**Matching a chosen shear modulus within crystals that contain bismuth**

The question is which of 10 crystals that contain bismuth has a shear modulus of 131.5 GPa, to within 5.0 GPa. The shear modulus is calculated for one candidate at a time with LDA in the unnamed code. The table below gives the formation energy of every candidate, taken from earlier calculations.

```
candidate,structure,formation energy (eV/atom)
BaBiAsO6,P312,-1.842
Sr2TiBiO6,P4/mmm,-2.690
LiBiSO,P4/nmm,-1.314
ScAl2BiO6,P4/mmm,-2.810
In4Bi3Sb,P-43m,0.019
BiPS4,I-4,-0.318
LuAl2BiO6,P4/mmm,-2.930
LaAl2BiO6,P4/mmm,-3.052
BaBiClO2,Cmcm,-2.286
CaBiAsO6,P312,-1.847
```

The choice is steered by earlier results for crystals that contain bismuth, in which formation energy and shear modulus mostly move in opposite directions, a higher formation energy going with a lower shear modulus. The calculation for CaBiAsO6, the first candidate, gives 54.3 GPa. As the result is below the target, the next candidate should have a lower formation energy. LaAl2BiO6, at −3.052 eV/atom, comes out at 140.1 GPa. By a linear estimate the target sits at a formation energy of about −2.931 eV/atom, so the next candidate is LuAl2BiO6, with −2.930 eV/atom, the nearest of those left. Result: 142.9 GPa. The result for LuAl2BiO6 moved away from the target, against the rule of thumb, so formation energy is not all that counts. The search goes on. Since that is too high, Sr2TiBiO6 is run next for its higher formation energy (−2.690 eV/atom). It gives 78.5 GPa. The last two results, joined by a straight line, point to a formation energy of about −2.888 eV/atom. Running ScAl2BiO6 (−2.810 eV/atom), the nearest remaining, gives 133.9 GPa. This is the crystal we were looking for, so the search stops here.